Finding a crystal with a chosen formation energy among crystals of space group P6_3/mmc

This search covers 11 crystals of space group P6_3/mmc. The target is a formation energy of -0.4028 eV/atom, within 0.1000 eV/atom, calculated with LDA in the unnamed code for one candidate at a time. The mean atomic mass is already known for each candidate and is listed below.

```
candidate	mean atomic mass (u)
HgTe	164.09
BaNbS3	65.28
LiGaO2	27.17
BaSn3	123.37
GeO2	34.88
BaTiS3	56.28
LiScO2	20.97
TaPbS2	113.07
CoRe3	154.39
Mo3Ge	90.12
LiNbO2	32.96
```

Previous calculations on crystals of space group P6_3/mmc show a tendency for the formation energy to be higher when the mean atomic mass is higher, and this informs the selection. Starting with BaNbS3, the result is -1.6737 eV/atom. The result falls short of the target, so the search turns to a higher mean atomic mass. With BaSn3, whose mean atomic mass is 123.37 u, the value is -0.5570 eV/atom. This is too low, so a crystal with a higher mean atomic mass is taken next: CoRe3, whose mean atomic mass is 154.39 u. It gives -0.1019 eV/atom. Status: no match. Wanted mean atomic mass: between 123.37 u and 154.39 u, as inferred from the results so far and the search rule. Untried candidates in that range: none. Closest result: BaSn3, -0.5570 eV/atom.